## ZnIn2SnO6 (R3): setting the density by means of strain along [0001] under uniaxial stress

This section describes a search for the strain along [0001] under uniaxial stress that brings the density of ZnIn2SnO6 (R3) to 7.19 g/cm³, within 0.01 g/cm³. All runs use r2SCAN+rVV10 in the unnamed plane-wave code. Runs can be carried out at -2.4, -1.2, 0, +1.2 and +2.4 % only.

At +1.2 %, the starting point, the calculation returns 7.05 g/cm³. With the value too low, the relation that stretching a crystal usually lowers its density determines the side on which to continue. The run at -1.2 % returns 7.13 g/cm³. On a linear estimate from the last two runs, the target lies near -3.0 %. The closest setting available is -2.4 %, and the result there is 7.18 g/cm³. The result matches the target within the tolerance, and the workflow stops after three runs.